# The electron affinity of sheets that contain antimony and how to select by it

The task is to pick from 8 sheets that contain antimony the one whose electron affinity comes within 0.020 eV of 4.290 eV. Calculations with PBE+D3 in Quantum ESPRESSO are run for one candidate at a time. The calculations were done on structures relaxed beforehand with a separate method, PBE+D3(BJ).

The band gap of every candidate is already known from earlier calculations, and the values are collected in the following table.

```
candidate,form,band gap (eV)
BiSbTe2Se,2 layers,0.43
BiSbTe3,2 layers,0.46
BiSbTeSe2,2 layers,0.56
BiSbI6,2 layers,2.21
Sb2TeSe2,3 layers,0.34
Bi3SbTe6,single layer,0.94
Sb2S3,2 layers,0.49
SbBr3,single layer,2.48
```

Earlier results for sheets that contain antimony show that band gap and electron affinity mostly move in opposite directions, so that a larger band gap tends to go with a smaller value of electron affinity. We use this to guide the choice among the candidates.

The first candidate is BiSbI6, and its electron affinity comes out as 3.920 eV. The value lies below the target, so the next candidate should have a smaller band gap. We take Bi3SbTe6, with 0.94 eV, and obtain 4.280 eV. This is the crystal we were looking for, and it took two runs to find it.